Which of 14 crystals of space group Cmmm has a formation energy of −1.773 eV/atom, within 0.090 eV/atom? We calculate the formation energy with SevenNet-0 in SevenNet, one candidate at a time. From earlier calculations, we already know the mean nearest-neighbour distance of each candidate. The table below lists these values.

| candidate | mean nearest-neighbour distance (Å) |
|---|---|
| Al6CoNiRu4 | 2.5420 |
| TaAlS4 | 2.3813 |
| ZrHf3N4 | 2.2612 |
| HfGe2SnO8 | 1.9506 |
| Al3CoRu2 | 2.5372 |
| Ba2SrZr3O9 | 2.2859 |
| Ca2Br2O | 2.6204 |
| Zn2SiO4 | 1.8304 |
| GePbSe4 | 2.5949 |
| WMo | 2.7133 |
| Nb4CN3 | 2.1948 |
| MnCo2Ni5 | 2.4538 |
| Fe7NiPt8 | 2.6416 |
| GeTeO4 | 1.9947 |

Earlier results show that, for crystals of space group Cmmm, the formation energy is mostly higher where the mean nearest-neighbour distance is larger. This is the rule we use to pick candidates.

We begin with GePbSe4, which gives 0.014 eV/atom. The result is above the target. We therefore move to a smaller mean nearest-neighbour distance and try GeTeO4 (1.9947 Å), which gives −1.165 eV/atom. We are too high, which points to a crystal with a smaller mean nearest-neighbour distance. With 1.8304 Å, Zn2SiO4 fits, and it gives −1.830 eV/atom. This is the crystal we were looking for.